Using rev-vdW-DF2 in VASP 6.6.1, we determine at which pressure the mean nearest-neighbour distance of Si3GeC2 (P3m1) comes to 1.9752 Å, within 0.0010 Å. The data set covers the settings 0, 1.5, 3 and 4.5 GPa and no others.

A first calculation at 4.5 GPa yields 1.9624 Å. Because pressure usually brings the atoms closer together, a result that is too low tells us which side to search on. The next run uses 3 GPa and gives 1.9683 Å. Drawing a straight line through the last two points gives about 1.2 GPa for the target. The nearest setting we can use is 1.5 GPa. It gives 1.9748 Å. That result is close enough to the target of 1.9752 Å, and no further runs are needed.

The following table gathers the runs from the text above, kept in the order in which they were done.

| pressure (GPa) | mean nearest-neighbour distance (Å) |
|---|---|
| 4.5 | 1.9624 |
| 3 | 1.9683 |
| 1.5 | 1.9748 |